At which share of In replaced by Sn does the lattice parameter a of InP (zinc blende) reach 5.972 Å, within 0.002 Å? We answer this with PBE calculations in VASP 6.6.1. Runs can be performed at 0, 3.7, 6.25 and 12.5 %, but not at any intermediate setting.

We start at 6.25 %, which gives 5.978 Å. Too high so far. To see which way to move, we add a run at 12.5 %, giving 5.998 Å. By a linear estimate the target lies near 4.4 %. The nearest setting we can use is 3.7 %, which gives 5.972 Å. That result meets the target of 5.972 Å within the tolerance, and we stop after three runs.